The target is an ionisation energy of 5.0 eV, within 0.1 eV. There are 11 films with (100) faces to choose from. Each is calculated in turn with PBE in VASP. The table below shows the band gap for each candidate. The values come from earlier calculations.

```
candidate	crystal structure	film	band gap (eV)
Ga2In3As2P3(100)	Imm2	8.3 Å	1.0
SiO2(100)	P4_2/mnm	8.5 Å	4.6
Sc5AlN6(100)	C2/m	14.1 Å	0.2
KLaHf2O6(100)	Imm2	11.7 Å	3.7
YScO3(100)	Pnma	11.5 Å	3.4
ZnGeN2(100)	Pna2_1	8.3 Å	1.1
MgZn2SeS2(100)	I-4m2	6.0 Å	2.2
Si3Ge2Sn(100)	Imm2	4.1 Å, H-capped	1.5
Pb6Te2SeS3(100)	C2/m	19.8 Å	0.5
ZrTiO4(100)	C2/m	10.3 Å	2.0
SiSn(100)	Pmma	4.2 Å, H-capped	1.7
```

We choose candidates using a trend in earlier results for films with (100) faces. In these, the ionisation energy is mostly higher when the band gap is larger.

1. For ZnGeN2(100), the first candidate, the calculated ionisation energy is 5.5 eV.
2. The result is above the target. The next choice is Pb6Te2SeS3(100), with a smaller band gap of 0.5 eV. It gives 4.6 eV.
3. The last two results, on a straight line, put the target near 0.8 eV in band gap. The nearest remaining candidate, Ga2In3As2P3(100) (1.0 eV), gives 5.0 eV.

This crystal meets the target. The search took three runs.